**Finding the pressure that gives Cu2ZnSnSe4 (I-4) a chosen density**

This section searches for the pressure that gives Cu2ZnSnSe4 (I-4) a density of 5.529 g/cm³, within 0.009 g/cm³, using PBE in GPAW 26.7.0. Only the settings 0, 0.5, 1 and 2 GPa can be used for runs.

The first run, at 0 GPa, gives 5.429 g/cm³.

The current value is too low. Since pressure raises the density, the next setting has to lie on the side that corrects this, which is 1 GPa. It gives 5.523 g/cm³. The result is within the tolerance, which ends the search.